# Which of the crystals of space group Pmm2 meets the density of states near the Fermi level target

Target: a density of states near the Fermi level of 0.14 states/eV per atom, within 0.01 states/eV per atom, among 8 crystals of space group Pmm2. Calculations run one candidate at a time, with r2SCAN in the unnamed plane-wave code. Before these runs, all structures were relaxed using PBEsol. Known mean atomic mass of each candidate:

| candidate | mean atomic mass (u) |
|---|---|
| CuPd5Sn2 | 104.13 |
| MnFeCo2Ni4 | 57.93 |
| TaSn2SbO6 | 63.61 |
| CuAg5Sn2 | 105.04 |
| Ba2VMnO6 | 47.65 |
| VSn2SbO6 | 50.61 |
| NbSn2SbO6 | 54.81 |
| CaTiAsBr | 60.69 |

In crystals of space group Pmm2, mean atomic mass is a useful guide, since earlier results mostly pair a higher mean atomic mass with a higher density of states near the Fermi level.

1. VSn2SbO6 is calculated first and gives 0.21 states/eV per atom.
2. Since the value is too high, Ba2VMnO6 is tried next for its lower mean atomic mass of 47.65 u. It gives 0.14 states/eV per atom.

This is the crystal sought, and the search ends.